# Finding the share of Mg replaced by Li that gives MgAg (CsCl type) a chosen mean nearest-neighbour distance

Calculations with PBEsol in VASP are used to find out at which share of Mg replaced by Li the mean nearest-neighbour distance of MgAg (CsCl type) equals 2.7817 Å, within 0.0080 Å. Only the following settings are available for runs: 0, 33.3, 66.7 and 100 %.

At 66.7 %, the starting point, the result is 2.7119 Å. The first value lies below the target. To learn which way to move, we add a run at 100 %, giving 2.6887 Å. We moved away from the target, so the next run is at 0 %, on the opposite side. It gives 2.8404 Å. The linear estimate from the last two runs is about 39 %. The nearest setting we can use is 33.3 %, and it yields 2.7767 Å. We have reached the target of 2.7817 Å within the tolerance, which ends the search.